The question is which of 13 crystals that contain arsenic has a band gap of 5.35 eV, within 0.05 eV. I calculated the band gap for one candidate at a time, with PBEsol in the unnamed plane-wave code. Below is the mean atomic mass of each candidate, known before the search.

```
candidate      structure  mean atomic mass (u)
InAgAsCl            P3m1                 83.27
KAsO2               R-3m                 36.50
Al3InSb3As            Pm                 79.50
CsAs4F13             I-4                 37.75
Nb5VAs2            P-4m2                 83.16
Al2GaAs2P             Cm                 50.75
La3Pt3As4          I-43d                130.17
ZnAl4As4Se           R3m                 55.20
Al3In2As2P3           Cm                 55.34
Al2In2AsP3            Cm                 56.43
AlGa3In2As6         C222                 76.28
Al2Ga3InAs4N2         Cm                 58.80
Cd6As3P             R-3m                 93.02
```

Earlier results for crystals that contain arsenic show that those with a higher mean atomic mass mostly have a smaller band gap. I used that to choose among the candidates. The first candidate is La3Pt3As4. Its band gap comes out as 0.00 eV. The result is below the target. I moved to a crystal with a lower mean atomic mass, CsAs4F13 with 37.75 u. It comes out at 5.32 eV. That settles it, after two runs in total.